Identifying, among crystals that contain cadmium, a crystal of given mean nearest-neighbour distance

This search looks for a crystal with a mean nearest-neighbour distance of 2.7035 Å, within 0.0100 Å, among 12 crystals that contain cadmium. Each candidate is calculated separately with Stillinger-Weber as implemented in LAMMPS 22 Jul 2025. The table below gives the known mean atomic mass of every candidate.

| candidate | mean atomic mass (u) |
|---|---|
| Cd6TeSe3S2 (Cm) | 91.9 |
| Zn2Cd2TeS3 (Pmm2) | 72.4 |
| ZnCdSeS (I2_12_12_1) | 72.2 |
| Zn3Cd5SeS7 (P3m1) | 66.3 |
| Zn5Cd3S8 (Pm) | 57.5 |
| CdHg6Te4Se3 (R3m) | 147.4 |
| Cd3HgTe4 (P-4m2) | 131.0 |
| ZnCd6Te6Se (Cm) | 113.2 |
| Cd2HgTe2S (P3m1) | 118.8 |
| Cd3Hg3Te3Se2S (Cm) | 126.0 |
| Zn4CdSeS4 (Cm) | 58.1 |
| Cd4TeSeS2 (Amm2) | 90.0 |

Within crystals that contain cadmium, earlier results associate a higher mean atomic mass mostly with a larger mean nearest-neighbour distance, which guides the choice.

1. For the first candidate, Zn4CdSeS4, the mean nearest-neighbour distance comes out as 2.3789 Å.
2. The result is too low. The next candidate therefore has a higher mean atomic mass: Cd3HgTe4, at 131.0 u, which gives 2.8023 Å.
3. A straight line through the last two results places the target at a mean atomic mass of about 114.0 u. Of the remaining candidates, ZnCd6Te6Se comes closest, at 113.2 u, and gives 2.7100 Å.

The value is within the tolerance of the target, so this is the crystal that was looked for, and three runs were needed.